**Search over biaxial strain in the (010) plane for a prescribed strain normal to the plane of Fe3CoB2 (Fmm2)**

Using the unnamed code with LDA, we determined which biaxial strain in the (010) plane brings the strain normal to the plane of Fe3CoB2 (Fmm2) to 0.55 %, allowing a deviation of 0.10 %. Runs are available at -1.6, -0.8, +0.8 and +1.6 % and at no other settings.

At +1.6 %, the calculated value is -1.08 %.

The current value is too low. As a crystal that is stretched in a plane usually gets thinner across it, the appropriate next setting is -0.8 %, and this yields 0.60 %.

With the target of 0.55 % now matched within the tolerance, the search ends after two runs.

Exactly 0.55 % would be expected near -0.729 %, as estimated by interpolation between the runs.